# The minimum direct gap of crystals that contain oxygen and a search for a set value

Which of 12 crystals that contain oxygen has a minimum direct gap of 1.65 eV, within 0.10 eV? We calculate the minimum direct gap for one candidate at a time, using LDA in VASP 6.6.1.

The following table gives the formation energy of every candidate, taken from earlier calculations.

| candidate | formation energy (eV/atom) |
|---|---|
| Zn2Al3GaO8 (Cm) | -2.66 |
| BaSrTiSnO6 (Pmm2) | -3.08 |
| NaTlO2 (R-3m) | -1.38 |
| Ba3VGa3Si2O14 (P321) | -2.90 |
| BaLa2HfO6 (P2_1/c) | -3.68 |
| LaLuAl2O6 (Imm2) | -3.77 |
| LiGePO5 (Pnma) | -2.42 |
| Mg2ZnCdO4 (P3m1) | -2.20 |
| Bi2SO2 (I4/mmm) | -1.25 |
| LaCuO2 (R-3m) | -2.56 |
| AgTcO4 (I4_1/a) | -1.38 |
| LaAlO3 (P-6m2) | -3.07 |

I used a trend from earlier results for crystals that contain oxygen. In these, a higher formation energy mostly comes with a smaller minimum direct gap.

For BaSrTiSnO6, the first candidate, we get 3.15 eV. The result is above the target. The next candidate should have a higher formation energy. We choose LiGePO5, at -2.42 eV/atom. It gives 3.65 eV. With LiGePO5, we got further from the target. This does not fit the rule of thumb. The formation energy is only part of the story. The search continues. Since the result is too high, we look for a higher formation energy. Bi2SO2 has -1.25 eV/atom. Its result is 1.63 eV. This is within the tolerance. So this crystal is the one, found after three runs.